Looking for the pressure that gives InPd (CsCl type) a Fermi velocity of 10.302 ×10⁵ m/s (within 0.060 ×10⁵ m/s). Using PBE in ABINIT. We can compute at 0, 3, 6 and 9 GPa and at no other settings.

First calculation at 0 GPa gives 9.165 ×10⁵ m/s. The value from the first run was too low. That run was already at an end of the available settings. So the search moves to the one side left. Next is 3 GPa, with 9.581 ×10⁵ m/s. From a straight line through the last two results: about 8.2 GPa. Nearest setting, 9 GPa, gives 10.312 ×10⁵ m/s. This meets the target of 10.302 ×10⁵ m/s. Done after three runs.